In this exercise, we look for the strain along [010] under uniaxial stress at which GeSnBi4Te8 (Cm) has a volume per atom of 32.73 Å³, to within 0.02 Å³. The calculations use MACE-MPA-0+D3(BJ) in MACE. The settings you can choose from are -1.5, 0, +1.5 and +3 %, and nothing in between can be run.

The calculation at +3 % comes out at 32.81 Å³. At this point the result is too high, and stretching a crystal usually gives it more volume. The search therefore continues with 0 %, which yields 32.60 Å³. A straight line through the last two runs reaches the target at about +1.9 %. The nearest available setting is +1.5 %, which gives 32.72 Å³. The target is reached at +1.5 %, with 32.72 Å³. In total, three runs were made.